Which biaxial strain in the (001) plane gives FeCo2Pd (I4/mmm) the wanted density

The question is at which biaxial strain in the (001) plane the density of FeCo2Pd (I4/mmm) reaches 9.699 g/cm³, within 0.020 g/cm³. I answered it with PBEsol calculations in SIESTA. Runs are possible only at -2.4, -1.2, 0, +1.2 and +2.4 %.

I started at -1.2 %, which gives 9.947 g/cm³.
The value so far is too high. Since stretching a crystal usually lowers its density, the next run was 0 %, which gave 9.854 g/cm³.
Drawing a straight line through the last two results puts the target near +2.0 %. I ran the nearest setting, +2.4 %, and got 9.688 g/cm³.
That is within the tolerance of the target, so the search ends here.